At what biaxial strain in the (0001) plane is the Fermi velocity of Ta2CN (P3m1) 3.707 ×10⁵ m/s, to within 0.020 ×10⁵ m/s? We find out with rev-vdW-DF2 calculations in CP2K 2026.2. The geometries are those relaxed beforehand with r2SCAN. Runs are possible only at -3, -2, -1 and 0 %.

Starting at 0 %, the calculation returns 3.499 ×10⁵ m/s. The first run sits at an end of the available range, and its value is too low. This leaves settings on one side only. The next run uses −1 % and gives 3.569 ×10⁵ m/s.

The linear estimate from the last two runs is about −3.0 %. We run at −3 %, the closest available setting, and get 3.851 ×10⁵ m/s. By a straight line through the two latest runs, the target falls at about −2.0 %. The closest setting, −2 %, yields 3.706 ×10⁵ m/s. The value falls within the tolerance. No further run is needed.